Selecting from crystals that contain indium by bulk modulus

This workflow searches 14 crystals that contain indium for one whose bulk modulus equals 83.8 GPa to within 4.0 GPa, calculating candidates one after another with MACE-MPA-0 in MACE.

As a starting point, the workflow draws on earlier calculations of the formation energy, listed here for every candidate.

```
candidate      structure  formation energy (eV/atom)
AlIn2Bi3            P3m1                        0.05
Ti12AlIn3N4        Im-3m                       -0.94
GaInCu2O4          P-6m2                       -1.33
In3Pd8Sb           P-6m2                       -0.48
NbInPb2O6           Amm2                       -1.90
ScIn3O6              R32                       -2.20
AlInSO2               P1                       -1.82
Ga2InSbAs2         I-4m2                       -0.23
GaIn3Sb2P2          Amm2                       -0.15
ScAlIn2O6         P4/mmm                       -1.98
Ga2InBiO6          P-3m1                       -1.73
AlGaIn2Sb2As2       Fmm2                       -0.20
Li3AlGaInO6           Cm                       -2.23
ScGa4InN6           P3m1                       -0.57
```

In earlier results for crystals that contain indium, crystals whose formation energy is higher mostly have a bulk modulus that is lower, which serves as a guide for the selection.

The first calculation, for AlInSO2, yields 64.3 GPa. With the last result too low, ScIn3O6 is chosen next for its lower formation energy of -2.20 eV/atom. Its calculation gives 157.0 GPa. A linear estimate based on the last two results points to a formation energy of about -1.90 eV/atom, so NbInPb2O6, whose formation energy of -1.90 eV/atom is nearest among those left, is calculated next. It gives 81.3 GPa. The result matches the target of 83.8 GPa within the tolerance, so the search stops with this crystal.